We look for the strain along [0001] under uniaxial stress that gives SiC (R3m) a uniaxial stress of -10.97 GPa, within 1.00 GPa. Each run is a PBEsol calculation in the unnamed plane-wave code. Only the settings -2, -1, +1 and +2 % can be used for the runs.

At -1 %, the first run gives -5.42 GPa. With -2 % we get -10.99 GPa. We chose this setting because the last value was too high and more stretching needs more tensile stress. This lies within the tolerance. The search took two runs.